The mean nearest-neighbour distance of Co (hcp) depends on the share of Co replaced by Ir. We look for the share of Co replaced by Ir that gives 2.4801 Å, within 0.0100 Å. For this we run PBE calculations in VASP. Settings in between cannot be run. The allowed settings are 0, 25, 50, 75 and 100 %.

At 75 %, the first run gives 2.6657 Å. The value is too high. To find the direction, we try 25 %. This gives 2.5322 Å. Draw a straight line through the last two results. It meets the target near 5 %. The closest setting we can use is 0 %, which gives 2.4733 Å. This value is close enough to the target. No further runs are needed.